Finding the pressure that gives Cs2AgSbCl6 (Fm-3m) a desired lattice parameter a

We want to find the pressure at which Cs2AgSbCl6 (Fm-3m) has a lattice parameter a of 10.493 Å, to within 0.020 Å, using r2SCAN calculations in VASP. Calculations are available only at the following settings: 0, 2, 4 and 6 GPa.

A first calculation at 4 GPa yields 10.336 Å.

The value so far is too low. Since pressure usually shortens the lattice parameters, the next setting to try is 2 GPa, which gives 10.491 Å.

This is close enough to 10.493 Å to end the search, which took two runs in total.